The search covers 10 crystals of space group P6_222. Target: a density of 7.392 g/cm³, within 0.300 g/cm³. Each candidate is calculated in turn, with MACE-MPA-0 in MACE.

Each candidate's mean atomic mass is listed below. No calculation is needed for it.

| candidate | mean atomic mass (u) |
|---|---|
| NbGe2 | 79 |
| Mg2Co | 36 |
| Mg2Ni | 36 |
| WSn2 | 140 |
| VSn2 | 96 |
| Mg2Pd | 52 |
| Mg2Pt | 81 |
| TaAl2 | 78 |
| WPb2 | 199 |
| CaSeO4 | 31 |

Earlier results cover crystals of space group P6_222. In these, the density is mostly higher where the mean atomic mass is higher. The search uses this as a guide.

Candidate one is NbGe2. Result: 8.080 g/cm³. The result exceeds the target. So the search moves to a lower mean atomic mass, picking TaAl2 (78 u). The result is 7.846 g/cm³. That is too high. The next candidate has a lower mean atomic mass: Mg2Pd, at 52 u. It gives 4.447 g/cm³. The search is complete, with three runs made in total. It did not find the wanted crystal. Its mean atomic mass should be between 52 u and 78 u, judging by the results and the search rule. The untried candidates all lie outside that range. TaAl2's result of 7.846 g/cm³ was the closest.